For Te (P3_121) we are looking for the biaxial strain in the plane normal to [001] that gives a volume per atom of 38.34 Å³, with a tolerance of 0.04 Å³. The calculations use r2SCAN in the unnamed plane-wave code. The list of possible settings is short: -2.56, -2.35, 0, +0.17, +0.61, +1.64, +3.38 and +3.71 %. Nothing outside that list can be run.

First we try 0 %. The result is 36.44 Å³. Here the physics tells us where to go: stretching a crystal usually gives it more volume. Our value is too low, so we step to +0.17 % and get 36.53 Å³. If we draw a straight line through the last two points, it hits the target near +3.59 %. So we run at +3.71 %, the closest available setting, and get 38.44 Å³. Putting a straight line through the last two results puts the target at roughly +3.52 %. The closest setting is +3.38 %, and there we get 38.26 Å³. The settings +3.38 % and +3.71 % are next to each other, and the target of 38.34 Å³ falls between their results. Neither is close enough. The better of the two is +3.38 %, giving 38.26 Å³. If we join the two results with a straight line, it reaches the target at about +3.53 %.